Reaching a target mean nearest-neighbour distance in TiVO4 (P-42_1m) through the biaxial strain in the (001) plane

To find the biaxial strain in the (001) plane at which TiVO4 (P-42_1m) has a mean nearest-neighbour distance of 1.915 Å (within 0.001 Å), I ran CHGNet 0.3.0 calculations in the chgnet package. Runs are restricted to the following settings: 0, +0.5, +1 and +1.5 %.

The first run, at 0 %, gives 1.930 Å. The opening run was at the limit of the settings and gave too high a value. All other settings are therefore on the same side, and +0.5 % came next. It returned 1.922 Å.

The straight line through the two most recent points crosses the target at about +0.94 %. Running at +1 %, the nearest option, gives 1.919 Å. A linear estimate from the last two points puts the target near +1.67 %. The closest setting that can be run is +1.5 %, and it gives 1.915 Å. The value is acceptably close to 1.915 Å, so no further runs are needed.